This entry tracks a search over pressure for MgZnHg2O4 (Pmmm). The target is a lattice parameter a of 3.280 Å within 0.006 Å, and each run uses PBE in VASP. Of all possible settings, only 0, 4, 8 and 16 GPa can be used in a run.

The search starts at 0 GPa, which gives 3.344 Å.

Result too high at this point. It is known that pressure usually shortens the lattice parameters. Following that, 4 GPa was tried and gave 3.309 Å.

Fitting a straight line to the last pair of runs points to about 7.3 GPa. At 8 GPa, the nearest setting on offer, the result is 3.279 Å.

That is within tolerance, so the search stops here.